In this exercise we look for the share of Ni replaced by Pt at which NiSi (Pnma) has a density of 6.990 g/cm³, within 0.400 g/cm³. The calculations are done with r2SCAN in the unnamed plane-wave code. We are restricted to the settings 0, 25, 50, 75 and 100 %, and no other runs can be performed.

Starting at 75 %, we find 10.977 g/cm³.

This is too high, and a single run does not tell us which way to go, so we make a second run at 50 %. It gives 9.470 g/cm³.

A linear estimate from the last two points puts the target at roughly 9 %, so the next run is at 0 %, the nearest setting we can use. It yields 6.054 g/cm³.

From a linear estimate through the last two runs, the target should lie near 14 %. The closest setting on offer is 25 %, which gives 7.888 g/cm³.

The settings 0 % and 25 % are neighbours among those available, and the target of 6.990 g/cm³ lies between their results, yet neither result falls within the tolerance. The closer of the two is 25 %, with 7.888 g/cm³. A straight line drawn between the two results would reach the target at about 13 %.